## Which biaxial strain in its plane sets the electron affinity of CdCl2 (single layer) to a given value

For CdCl2 (single layer), I searched for the biaxial strain in its plane that gives an electron affinity of 3.69 eV within 0.01 eV, using r2SCAN in GPAW. Only -1, 0, +1 and +2 % can be run, and nothing in between.

At +2 % the result is 3.83 eV. Result of the first run is too high, and it was taken at the outermost setting. The search therefore continues on the only side left, with 0 %, giving 3.70 eV. That is within the tolerance of the target, so the search stops here after two runs.